# Finding the strain along the line at right angles to a shortest lattice vector under uniaxial stress that gives ZrHfO4 (single layer) a chosen band gap

We look for the strain along the line at right angles to a shortest lattice vector under uniaxial stress at which ZrHfO4 (single layer) has a band gap of 4.49 eV, within 0.01 eV, using PW91 in PySCF. The structures used here come from an earlier relaxation with PBEsol. The set of possible settings is limited to -1, 0, +1 and +2 %.

Starting at 0 %, we get 4.53 eV. The value is above the target. Since one run gives no direction, we try -1 % next, which gives 4.57 eV. A straight line through the two latest results hits the target at about +1.0 %. The closest setting is +1 %, with a result of 4.47 eV. There is no setting that works here. The target of 4.49 eV falls between the results for 0 % and +1 %, two neighbouring settings, and both miss it by more than the tolerance. +1 % is nearer, at 4.47 eV. A straight-line estimate gives about +0.7 %.